Runs with PBE+U in VASP are used to find a crystal with a formation energy of -0.460 eV/atom, within 0.060 eV/atom. There are 12 crystals that contain platinum to choose from, and they are calculated one at a time. The volume per atom of each candidate is known from earlier calculations. The table lists these values.

\begin{tabular}{lrr}
\hline
candidate & structure & volume per atom (Å³) \\
\hline
Gd6CoPt7 & R-3 & 21.22 \\
Gd4PdPt15 & P4/mmm & 17.42 \\
LiVPtO4 & Imma & 11.48 \\
GdZrPt6 & P6\_3/mmc & 17.25 \\
NiPdPt2O6 & Cmmm & 11.41 \\
Ba3MnPtO6 & R-3c & 16.01 \\
GdPt3Ge & P4/nmm & 18.88 \\
CsNiPtF6 & Imma & 17.24 \\
Gd2Pt7SiP3 & I-4m2 & 17.24 \\
EuPt2Ge & Pnma & 19.93 \\
GdAlPt & Pnma & 20.32 \\
GdMg2Cd2Pt & P-62m & 21.98 \\
\hline
\end{tabular}

For crystals that contain platinum, earlier results link volume per atom and formation energy. A higher value of one mostly comes with a higher value of the other. The choice of candidates follows this.

The first run is for Gd2Pt7SiP3. It gives -0.839 eV/atom.

The target is higher than this. A larger volume per atom is needed. GdPt3Ge, with 18.88 Å³, yields -0.857 eV/atom.

GdPt3Ge does not follow the rule of thumb. Its result lies further from the target. Clearly the volume per atom is not the whole story, and the search continues. Since the result is below the target, a crystal with a larger volume per atom is chosen next. This is Gd6CoPt7, whose volume per atom is 21.22 Å³, and its result is -0.974 eV/atom.

The value for Gd6CoPt7 moved away from the target. This shows that the volume per atom is only part of the picture. The search proceeds. Since the value is too low, the search moves to a larger volume per atom. GdMg2Cd2Pt, with 21.98 Å³, gives -0.458 eV/atom.

The result matches the target of -0.460 eV/atom within the tolerance. The search ends with this crystal.